### Searching crystals that contain selenium for a set maximum zone-centre phonon frequency without LO shift

The task was to find, among 11 crystals that contain selenium, one whose maximum zone-centre phonon frequency without LO shift was 641.75 cm⁻¹ within 20.00 cm⁻¹. Candidates were calculated one at a time with PET-OMAD-S+D3(BJ) in UPET. Each candidate's mean nearest-neighbour distance, taken from earlier calculations, is given in the table.

| candidate | structure | mean nearest-neighbour distance (Å) |
|---|---|---|
| NaPTeSe | P3m1 | 2.5457 |
| Zn2Cd4Se3S3 | P3m1 | 2.4528 |
| Al4Te2SeS | P3m1 | 2.4988 |
| Zn2Cd2Te3Se | C2 | 2.5420 |
| MgZnSe2 | P3m1 | 2.4481 |
| ScSbTe2Se | P2_1/m | 2.7460 |
| Be2SeS | I-42d | 2.1109 |
| WMoSe4 | P-6m2 | 2.5059 |
| Mo4TeSe3S4 | P3m1 | 2.4395 |
| Mo2SeS3 | P3m1 | 2.4000 |
| CaSeO4 | I4_1/a | 1.7823 |

Among crystals that contain selenium, earlier results had shown that the maximum zone-centre phonon frequency without LO shift was mostly lower where the mean nearest-neighbour distance was larger. We used this to pick candidates.

The search began with Mo2SeS3, at 460.46 cm⁻¹. Too low: the next choice was Be2SeS, whose mean nearest-neighbour distance was smaller at 2.1109 Å. The result was 643.87 cm⁻¹. This crystal was the one sought, which ended the search.